To find the biaxial strain in the (0001) plane that gives SrHgO2 (R-3m) a volume per atom of 20.14 Å³ within 0.05 Å³, I ran r2SCAN calculations in GPAW. Runs are possible only at -1.5, -0.75, 0, +0.75 and +1.5 %.

Starting at +1.5 % gives 20.79 Å³.

The value so far is too high. Since stretching a crystal usually gives it more volume, the next run was 0 %, which gave 20.34 Å³.

From a straight line through the last two points, the target falls at about -0.67 %. At -0.75 %, the nearest setting, the result is 20.11 Å³.

This lies within the tolerance of the target, which ends the search.

All runs described above are listed below in the order they were made.

```
strain (%)  volume per atom (Å³)
1.5                        20.79
0                          20.34
-0.75                      20.11
```